**Finding the strain along [0001] under uniaxial stress for a target uniaxial stress in GaN (wurtzite)**

This search concerns GaN (wurtzite) and its uniaxial stress. The target is 2.74 GPa, with a tolerance of 0.50 GPa. The setting to vary is the strain along [0001] under uniaxial stress, and the runs use Stillinger-Weber in LAMMPS. We can run calculations at the following settings only: -1.6, -0.8, +0.8 and +1.6 %.

At −1.6 %, the first run gives −4.87 GPa.

The last value was too low. It is known that more stretching needs more tensile stress. We therefore try +0.8 %. With this setting the result is 2.47 GPa.

That meets the target of 2.74 GPa. No further runs are needed.